The task is to identify which of 9 crystals that contain tin has a density of 8.7 g/cm³, within 0.2 g/cm³. The density is calculated with vdW-DF-cx in SIESTA, one candidate at a time. The candidates are listed below together with their mean atomic mass, which is known beforehand.

```
candidate             mean atomic mass (u)
Zn3Ni3Sn2 (Pmm2)                        76
SnSe2 (CdI2 type)                       92
ZnSnO3 (Amm2)                           46
Si2GeSn (P-4m2)                         62
MnSnBr2O2 (Pmm2)                        61
SnCl4 (P2/c)                            52
MgSnO2 (P3m1)                           44
Ag5Sn (R32)                            110
Mg2Sn (antifluorite)                    56
```

Since earlier results for crystals that contain tin show a higher density mostly where the mean atomic mass is higher, the candidates are chosen with this in view.

1. For MgSnO2, the first candidate, the density comes out as 4.6 g/cm³.
2. The value is below the target. A higher mean atomic mass is therefore sought, and Zn3Ni3Sn2 (76 u) is calculated next, giving 8.7 g/cm³.

This result matches the target within the tolerance, so the crystal is the one being looked for. The search required two runs.